**Which biaxial strain in the (100) plane gives the target minimum direct gap for HfSnS4 (P2/m)**

I searched for the biaxial strain in the (100) plane that gave HfSnS4 (P2/m) a minimum direct gap of 1.6 eV within 0.1 eV, calculating each setting with HSE06 in PySCF. The crystal structures had been relaxed with PBE+D3(BJ) before these calculations. The set of settings open to calculation was -1.5, 0, +1.5 and +3 %, and nothing else.

My first run was at 0 %. It gave 1.4 eV.

This was too low. With only one result I could not tell which way to move, so the second run was at -1.5 %, giving 1.6 eV. That matched the target of 1.6 eV within the tolerance, so I stopped.